# Choosing the biaxial strain in its plane that gives Ga3Se2S (single layer) a target minimum direct gap

In this exercise we ask at which biaxial strain in its plane the minimum direct gap of Ga3Se2S (single layer) reaches 1.485 eV, within 0.050 eV. We answer it with AM05 calculations in SIESTA. A relaxation with PBE provided the crystal structures for these calculations. Keep in mind that results can be obtained for -1.5, 0, +1.5 and +3 % only, so those are the settings we can check.

At 0 %, the first calculation gives 2.126 eV.
Since the result is too high and one point says nothing about the trend, we also try +1.5 %. This gives 1.793 eV.
From the last two results, a straight line suggests about +2.9 %. So we try +3 %, the nearest available setting. The result is 1.493 eV.
This is within the tolerance, so the search ends here.